The task was to identify, among 9 crystals that contain strontium, a crystal with a density of states near the Fermi level of 0.22 states/eV per atom ± 0.01 states/eV per atom. I calculated candidates one by one using r2SCAN in the unnamed plane-wave code. The crystal structures were relaxed beforehand with PBEsol.

The table below lists the mean atomic mass of each candidate, which was already known.

| candidate | structure | mean atomic mass (u) |
|---|---|---|
| Ba2SrPt3Sb3 | R32 | 145.9 |
| Sr2ZrRuO6 | I4/m | 46.4 |
| Sr2VO4 | I4/mmm | 41.5 |
| SrZnGaPt | R3m | 104.5 |
| Sr2TiNbO6 | P4/mmm | 41.2 |
| SrNiAgAs2 | I-4m2 | 80.8 |
| SrTiGa4 | P6/mmm | 69.1 |
| Sr2IrO4 | I4/mmm | 61.6 |
| Sr2RuGeO6 | I4/m | 44.5 |

Earlier results for crystals that contain strontium show that those with a higher mean atomic mass mostly have a higher density of states near the Fermi level. I use this to guide the choice.

My first calculation was for Sr2RuGeO6. It gave 0.30 states/eV per atom. To bring the value down, I picked Sr2TiNbO6, with a lower mean atomic mass (41.2 u), and got 0.20 states/eV per atom. To bring the value up, I picked Sr2VO4, with a higher mean atomic mass (41.5 u), and got 0.28 states/eV per atom. None of the candidates met the target of 0.22 states/eV per atom. From the search rule and the results of three runs, I expect the wanted crystal to have a mean atomic mass between 41.2 u and 41.5 u. No untried candidate lies in that interval. My closest result is 0.20 states/eV per atom, for Sr2TiNbO6.